The question here is which of 13 silver-doped crystals has a change in volume per atom of 2.28 %, within 0.10 %. The change in volume per atom is calculated for one candidate at a time with PBE in Quantum ESPRESSO. The following table gives the distance to the site's neighbours of the candidates, taken from calculations made earlier.

\begin{tabular}{lrrr}
\hline
candidate & crystal structure & defect & mean distance to neighbours (Å) \\
\hline
NaLiPt4 & F-43m & Ag-doped, cell of 24 atoms & 3.108 \\
MgZnO2 & P3m1 & Ag-doped, +0.8\% biaxial strain in the (0001) plane, cell of 36 atoms & 2.242 \\
Co & fcc & Ag-doped, cell of 27 atoms & 2.577 \\
CdSiN2 & R3m & Ag-doped, cell of 28 atoms & 2.236 \\
CuOsO3 & R-3c & Ag-doped, cell of 40 atoms & 2.169 \\
TiZnGa2 & P4/mmm & Ag-doped, cell of 32 atoms & 2.816 \\
ZnTe & zinc blende & Ag-doped, cell of 32 atoms & 2.759 \\
PdIr2 & I4/mmm & Ag-doped, cell of 27 atoms & 2.770 \\
SiGe3O8 & Cmmm & Ag-doped, cell of 48 atoms & 2.036 \\
NaAu2 & cubic Laves & Ag-doped, cell of 24 atoms & 2.803 \\
Hf2NiPtGe2 & P-4m2 & Ag-doped, cell of 24 atoms & 2.692 \\
TiNbRu2 & Heusler & Ag-doped, cell of 32 atoms & 2.766 \\
Zr2Au & I4/mmm & Ag-doped, cell of 27 atoms & 3.090 \\
\hline
\end{tabular}

Earlier results for silver-doped crystals indicate that a larger distance to the site's neighbours mostly goes with a smaller change in volume per atom, and the workflow uses this to choose among the candidates.

The search starts with Ag-doped TiZnGa2, and the calculation gives 0.98 %. The result falls short of the target, so the search moves to Ag-doped Co, whose distance to the site's neighbours of 2.577 Å is smaller. It gives 2.19 %. The result matches the target of 2.28 % within the tolerance, so the search stops with this crystal.